Which biaxial strain in the (11-20) plane gives MoP (WC type) an in-plane stress of 4.78 GPa? The tolerance is 1.00 GPa. Runs with r2SCAN+D3(BJ) in the unnamed code settle this. Runs are available only at the following settings: -2, -1, +1 and +2 %.

At -1 % the result is -5.11 GPa. It is known that more stretching needs more tensile stress. The value reached so far is too low. The next run therefore uses +2 %. Its result is 9.61 GPa.

By a linear estimate, the target lies near +1.0 %. The next run uses +1 %, which is nearest. It gives 4.93 GPa. This lies within the tolerance, and the search ends.